### Candidates from crystals with the rock-salt structure for a given bulk modulus

Goal: among 13 crystals with the rock-salt structure, find one with a bulk modulus of 28 GPa (tolerance 5 GPa). Each candidate is calculated separately in SIESTA at the PBEsol level.

From previous calculations, the mean nearest-neighbour distance of each candidate is listed below.

```
candidate  mean nearest-neighbour distance (Å)
NiO                                     2.0601
YS                                      2.7328
CaO                                     2.3877
ZrSi                                    2.6737
HgTe                                    2.9773
ZrGe                                    2.7153
YN                                      2.4312
CdTe                                    2.9847
PbSe                                    3.0739
CaSe                                    2.9378
ZrC                                     2.3373
ScS                                     2.5768
NaCl                                    2.8102
```

Earlier results for crystals with the rock-salt structure show that those with a larger mean nearest-neighbour distance mostly have a lower bulk modulus. This guides the choice.

1. Starting with NiO, the bulk modulus comes out at 185 GPa.
2. Since the value is too high, a crystal with a larger mean nearest-neighbour distance is chosen next. This is NaCl, with 2.8102 Å, and it gives 26 GPa.

That matches. Search done after two runs.